Calculations with PBEsol in Quantum ESPRESSO were used to determine the biaxial strain in the (100) plane at which the volume per atom of SiGe5N8 (I-4) reaches 10.88 Å³, within 0.02 Å³. No settings other than -4.5, -3, -1.5 and 0 % were considered in the calculations.

A first run is made at 0 %. It gives 11.01 Å³.

The next run used -1.5 %, which gave 10.87 Å³. This setting was chosen on the side indicated by physics, since stretching a crystal usually gives it more volume and the preceding value was too high.

This value lies within the tolerance, so the search was concluded after two runs.

From an interpolation between the runs, exactly 10.88 Å³ is expected at about -1.39 %.